### Search over pressure for the target density of BaCaHfTiO6 (I-4)

Objective: find the pressure at which the density of BaCaHfTiO6 (I-4) reaches 7.04 g/cm³, within 0.02 g/cm³. Method: LDA calculations in VASP 6.6.1. The accessible settings are limited to 0, 2.5, 5, 7.5 and 10 GPa.

The search starts at 0 GPa, which gives 6.70 g/cm³. Value so far: too low. Known behaviour: pressure raises the density. Next setting: 5 GPa, result 6.87 g/cm³. A straight line through the last two runs reaches the target at about 10.0 GPa. The nearest available setting is 10 GPa, which gives 7.04 g/cm³. The result meets the target of 7.04 g/cm³ within tolerance. The search ends after three runs.